Finding the share of O replaced by S that gives YCd4SbO4 (P4/mmm) a target formation energy

This page tracks a search for the share of O replaced by S that brings the formation energy of YCd4SbO4 (P4/mmm) to -1.184 eV/atom within 0.030 eV/atom, with each run done in the unnamed plane-wave code at the PBE level. Because runs can only be done at 0, 25, 50, 75 and 100 %, the question has to be settled at one of these settings.

The first run, at 25 %, gives -1.011 eV/atom. The value is too high, and one run cannot show which direction helps, so we add a run at 75 %, giving -0.733 eV/atom.

That was the wrong direction. Going back to the other side, at 0 %, gives -1.202 eV/atom. That is close enough to the target of -1.184 eV/atom, and no further runs are needed.